The aim was to find the biaxial strain in the (111) plane at which the mean nearest-neighbour distance of ScAl (CsCl type) reached 2.919 Å, within 0.001 Å. This was determined by calculations with PBE in SIESTA 5.4.2. The calculations were restricted to 0, +1.5, +3 and +4.5 %, and no other settings were available.

The first run, at 0 %, gave 2.938 Å.

Because the opening run sat at an extreme of the range and its result exceeded the target, the search continued from the one side left open. Setting +1.5 % was tried next and yielded 2.931 Å.

Drawing a straight line through the two most recent results gave an estimate of about +4.1 %. At +4.5 %, the nearest setting available, the value was 2.919 Å.

As this was within the tolerance, the search stopped at that point.